# Pressure and the lattice parameter c of WS3 (P-42_1m)

The aim is to find the pressure at which the lattice parameter c of WS3 (P-42_1m) reaches 3.68 Å, within 0.01 Å. Calculations with PBE+D3(BJ) in VASP 6.6.1 are used to answer this. Runs can be carried out at 0, 0.5, 1 and 2 GPa, and at no other settings.

A first calculation is made at 0 GPa and gives 3.75 Å.

Given that pressure usually shortens the lattice parameters, and that the present value is too high, the setting 1 GPa follows. Its result is 3.68 Å.

The result is close enough to the target value of 3.68 Å, so the search ends after two runs.